Finding the biaxial strain in the (0001) plane that gives GaBP2 (P3m1) a wanted mean nearest-neighbour distance

For GaBP2 (P3m1) I look for the biaxial strain in the (0001) plane that brings the mean nearest-neighbour distance to 2.0579 Å within 0.0020 Å. The runs are PBEsol calculations done in Quantum ESPRESSO 7.5. Calculations can be done at -2, -1, 0, +1 and +2 % and at no other settings.

The run at 0 % comes first and gives 2.0737 Å. So far the result is too high. It is known that stretching a crystal usually moves its atoms apart. This points me to -1 %, and that run gives 2.0657 Å. From the last two runs, a straight line points to about -2.0 %. At -2 %, the nearest available setting, the result is 2.0580 Å. With this value inside the tolerance, the search is complete after three runs.